We are given 11 crystals that contain aluminium and need one with an estimated Vickers hardness of 3.55 GPa, to within 0.20 GPa. Candidates are calculated one by one using PET-MAD-S 1.6 in UPET 0.3.1.

Earlier calculations give the following values of formation energy for the candidates.

```
candidate           formation energy (eV/atom)
AlGa3SbAs3 (Pmm2)                       -0.417
Al2InPN2 (P3m1)                         -0.586
AlGaAsN (Pmm2)                          -0.473
AlGa3PN3 (Cm)                           -0.599
AlIn3SbAs3 (P3m1)                       -0.333
AlGa4P5 (Imm2)                          -0.564
Al3In3Sb2AsP3 (P1)                      -0.395
AlIn4P5 (R3m)                           -0.429
Al3As2P (Imm2)                          -0.653
AlGaPN (Pc)                             -0.563
Al2GaInSb4 (Amm2)                       -0.233
```

Since earlier results for crystals that contain aluminium show that a higher formation energy mostly comes with a lower estimated Vickers hardness, the formation energy serves as a guide. To start, we take AlIn4P5, which gives 4.91 GPa. Too high, then. Next is Al3In3Sb2AsP3, whose formation energy of -0.395 eV/atom is higher, and it yields 4.77 GPa. To bring the value down, AlIn3SbAs3 is calculated (formation energy -0.333 eV/atom, higher): 3.89 GPa. To bring the result down, the search picks a crystal with a higher formation energy: Al2GaInSb4 (-0.233 eV/atom). It gives 3.64 GPa. Since this crystal meets the target, the search is complete after four runs.